So for WTe2 (single layer), we're looking for the biaxial strain in its plane where the minimum direct gap comes out at 0.90 eV, within 0.01 eV. The runs are LDA, done in FLEUR. Structures first, then these numbers. The structures were relaxed with PBEsol. The choices are 0, +1, +2 and +3 %. Those are the only settings we can run.

Let's begin at 0 %. We get 1.20 eV. The first run used the extreme setting. Its value came out too high. That leaves one direction. We try +2 % and get 0.99 eV. Put a straight line through those two points. The target sits at roughly +2.9 %. We run +3 %, the nearest setting, and get 0.90 eV. That is close enough to 0.90 eV. The search is done after three runs.